At which biaxial strain in the (001) plane does the minimum direct gap of LaInCu2O4 (C2/m) come to 1.976 eV, within 0.020 eV? This is answered with HSE03 in the unnamed plane-wave code. These calculations start from structures relaxed with PBE. Runs are available only at -2, -1, 0, +1 and +2 %.

The first setting is 0 %. It gives 2.183 eV. This lies above the target. To find the direction, a second run is made at -2 %. The result is 2.383 eV. A linear estimate from the last two runs puts the target near +2.1 %. The closest available setting is +2 %, which gives 1.967 eV. This lies close enough to the target of 1.976 eV. The search stops after three runs.